Finding the biaxial strain in its plane that gives MoSeS (single layer) a chosen mean nearest-neighbour distance

The aim is to find the biaxial strain in its plane giving MoSeS (single layer) a mean nearest-neighbour distance of 2.4784 Å, accurate to 0.0010 Å. Each run is a PBE calculation in CP2K 2026.2. Any answer must be taken from the settings that can actually be run, which are -2, -1, 0, +1 and +2 %.

The first run, at 0 %, gives 2.4629 Å. The current value is too low. It is known that stretching a crystal usually moves its atoms apart, so +1 % is the sensible next step. The run at +1 % gives 2.4705 Å. On a straight line through the two most recent points, the target would be met at about +2.0 %. The closest available setting, +2 %, gives 2.4785 Å. This meets the target of 2.4784 Å within the tolerance, so no further runs are needed.

Here is the full list of runs from this section, in the order they were run.

| strain (%) | mean nearest-neighbour distance (Å) |
|---|---|
| 0 | 2.4629 |
| 1 | 2.4705 |
| 2 | 2.4785 |